Finding the strain along [010] under uniaxial stress that gives Co4Si3Ge (P2_1) a chosen density of states near the Fermi level

This search uses PBEsol in Quantum ESPRESSO to find the strain along [010] under uniaxial stress at which Co4Si3Ge (P2_1) reaches a density of states near the Fermi level of 0.557 states/eV per atom within 0.004 states/eV per atom. The available settings are 0, +1.2, +2.4 and +3.6 %. Any answer therefore has to be one of these values.

A first run at +3.6 % returns 0.536 states/eV per atom. We started at the edge of the range of settings. That result was too low, which left only the settings on one side as candidates. Of these, +2.4 % came next, with a result of 0.558 states/eV per atom.

The value is within the tolerance, which completes the search after two runs. Interpolated between the runs we have, a value of exactly 0.557 states/eV per atom lies at about +2.45 %.